## A set maximum zone-centre phonon frequency without LO shift sought among crystals of space group R3m that contain selenium

Aim of this series: pick out, from 11 crystals of space group R3m that contain selenium, a crystal with a maximum zone-centre phonon frequency without LO shift of 148.56 cm⁻¹ within 7.00 cm⁻¹, calculating one candidate at a time with PBE in VASP. The table below records the mean nearest-neighbour distance of the candidates, taken from earlier calculations.

\begin{tabular}{lr}
\hline
candidate & mean nearest-neighbour distance (Å) \\
\hline
Zn3Cd2SeS4 & 2.43 \\
ZnCdSeS & 2.44 \\
Zn4Te3Se & 2.60 \\
Mg2SeS & 2.50 \\
SnPbTeSe & 3.10 \\
GeSe & 2.67 \\
GeSnSe2 & 2.80 \\
Hg4Te3Se & 2.82 \\
Zn2TeSe & 2.53 \\
MgCd4Se5 & 2.66 \\
Mg4CdSe5 & 2.60 \\
\hline
\end{tabular}

Earlier results for crystals of space group R3m that contain selenium showed that those with a larger mean nearest-neighbour distance mostly had a lower maximum zone-centre phonon frequency without LO shift. This guided the choice of candidates.

Run 1 was on Zn4Te3Se. The maximum zone-centre phonon frequency without LO shift came to 209.36 cm⁻¹. Since the value was too high, the next candidate needed a larger mean nearest-neighbour distance. GeSnSe2, at 2.80 Å, was run and gave 172.67 cm⁻¹. Too high, so a crystal with a larger mean nearest-neighbour distance was taken next: Hg4Te3Se (mean nearest-neighbour distance 2.82 Å). It gave 148.29 cm⁻¹. Its result lay within the tolerance, so this was the crystal looked for. The search ended after three runs.